## Finding the pressure that sets the minimum direct gap of BAsO4 (I-4)

The minimum direct gap of BAsO4 (I-4) should come to 4.72 eV, give or take 0.01 eV. We vary the pressure and compute the minimum direct gap with vdW-DF-cx in SIESTA. All crystal structures had been relaxed with PBEsol before these calculations. Calculations exist for 0, 2.5, 5 and 10 GPa and for no other settings.

First run: 0 GPa, giving 4.81 eV. After a first run at the end of the range that came out too high, only one direction is left. 5 GPa gives 4.77 eV. A straight line through the last two runs reaches the target near 11.2 GPa. The closest available setting is 10 GPa, which gives 4.72 eV. This is within the tolerance, so the search ends.